# Tuning the elastic constant C11 of ScN (rock salt) by pressure

Runs with PET-OMAD-S in UPET 0.3.1 search for the pressure that brings the elastic constant C11 of ScN (rock salt) to 450 GPa, within 7 GPa. Runs are possible only at 0, 1.5, 3 and 6 GPa.

Starting at 3 GPa yields 437 GPa. That is too low. One run cannot show which way to go, so a second one follows at 1.5 GPa. It gives 422 GPa. That moved away from the target. On the other side, at 6 GPa, the value is 471 GPa. No setting hits the target. 3 GPa and 6 GPa are neighbours, and 450 GPa lies between their results, but neither result is within the tolerance. Closest is 3 GPa, with 437 GPa. A straight line between the two reaches 450 GPa at about 4.1 GPa.

Below, each run from the text above appears in sequence.

```
pressure (GPa)  C11 (GPa)
3                     437
1.5                   422
6                     471
```